For Si3N4 (P6_3/m), find the biaxial strain in the (11-20) plane at which the minimum direct gap comes to 3.8 eV within 0.1 eV. Each run is a calculation with LDA in CP2K 2026.2. All structures come from an earlier relaxation with PBEsol, a different method. At settings other than 0, +1, +2 and +3 %, no runs are possible.

Starting at 0 %, the result is 4.3 eV. At the outermost setting the value was already too high. The remaining settings therefore all lie on one side, and +1 % comes next, giving 4.2 eV. Right direction, too short a step: +3 % is tried next and gives 3.8 eV. The search therefore ends here, after three runs, with a result close enough to 3.8 eV.